### Determination of the biaxial strain in the (10-10) plane at which Si (P6_3/mmc) attains a specified minimum optical phonon frequency

The task is to find the biaxial strain in the (10-10) plane at which Si (P6_3/mmc) has a minimum optical phonon frequency of 96 cm⁻¹, to within 1 cm⁻¹. The answer is sought through LDA calculations in CP2K 2026.2. Results can be obtained at -1, -0.5, 0, +0.5 and +1 % and at no other setting.

The first calculation, at 0 %, yields 99 cm⁻¹. The result lies above the target. To learn which way to go, a second calculation is made at -1 %, giving 92 cm⁻¹.

Linear estimation from the last two runs suggests -0.43 %. Taking the nearest available setting, -0.5 %, one obtains 96 cm⁻¹. The result meets the target within the tolerance, and the search stops here, after three runs.

All runs are summarised in the table below, in chronological order.

| strain (%) | min. optical phonon at Γ (cm⁻¹) |
|---|---|
| 0 | 99 |
| -1 | 92 |
| -0.5 | 96 |